Which of the crystals that contain germanium has the wanted band gap

This entry searches 11 crystals that contain germanium for one with a band gap of 2.08 eV, within 0.10 eV. Candidates are calculated one by one with MS2 in VASP 6.6.1. Geometries were not relaxed here. They were taken from a relaxation with PBE. The table lists the mean atomic mass of all candidates, known beforehand.

```
candidate	structure	mean atomic mass (u)
Y2Re4SiGeC2	Amm2	105
Ti2GePbO6	I4mm	47
Pd2SiGe	P2_1/m	78
SiGe3O8	Cc	31
LaAlGe	I4_1md	80
SiGe11	Cm	69
Ge11C	Cm	68
Ge2TeS	Cm	76
Si5GeN8	Pm	23
MgGeO3	I4/mcm	29
HfGeO3	Amm2	60
```

For crystals that contain germanium, earlier results indicate that the band gap is mostly smaller where the mean atomic mass is higher. The search uses this to decide which candidate to try. Pd2SiGe is calculated first. It gives 0.00 eV. Too low, so the search moves to a lower mean atomic mass. Ti2GePbO6 has 47 u and gives 1.97 eV. The result is below the target. SiGe3O8 has a lower mean atomic mass (31 u) and is tried next. It gives 2.21 eV. The search ended without a match after three runs. The results so far and the search rule place the wanted mean atomic mass between 31 u and 47 u. None of the untried candidates falls in that range. The closest result was that of Ti2GePbO6, with 1.97 eV.